**Searching crystals that contain tellurium for a target minimum direct gap**

The question is which of 8 crystals that contain tellurium reaches a minimum direct gap of 5.6 eV, with a tolerance of 0.1 eV. HSE06 calculations in the unnamed code test one candidate at a time. The mean atomic mass of each candidate is already known:

| candidate | mean atomic mass (u) |
|---|---|
| Zn4CdTe4Se (Imm2) | 96.33 |
| Sc6TeO12 (R-3) | 31.02 |
| Al2HgTe4 (P-42m) | 109.28 |
| LiAl2AgTe4 (I-4) | 84.90 |
| Cu2HgGeTe4 (I-42m) | 113.84 |
| Zn4BeTe2Se3 (Imm2) | 76.26 |
| InCuTe2 (I-42d) | 108.39 |
| PbTe (rock salt) | 167.40 |

Earlier results for crystals that contain tellurium link mean atomic mass and minimum direct gap: where the mean atomic mass is higher, the minimum direct gap is mostly smaller. This rule guides the search. The search starts with PbTe, which gives 1.2 eV. The result is too low. Next is Zn4BeTe2Se3, whose mean atomic mass is lower at 76.26 u, and it gives 2.1 eV. Since the value is too low, Sc6TeO12 follows, with its lower mean atomic mass of 31.02 u. The result is 5.6 eV. It is therefore the crystal that was sought, and no further candidates need checking.